EuAl3Ga (I-4m2): solving for the biaxial strain in the (001) plane at a wanted volume per atom

Target: volume per atom of EuAl3Ga (I-4m2) equal to 20.53 Å³ within 0.05 Å³, varying biaxial strain in the (001) plane. Method PBEsol, code VASP. Only -2, -1, 0, +1 and +2 % can be run, and nothing in between.

Starting at 0 % gives 20.29 Å³. Current result: too low. Stretching a crystal usually gives it more volume, so the correction points one way, and +2 % is the next run. It gives 20.79 Å³.

From a linear estimate the target lies at about +1.0 %, so next is +1 %, the closest available. It gives 20.55 Å³. That is within the tolerance of the target, so the search stops here after three runs.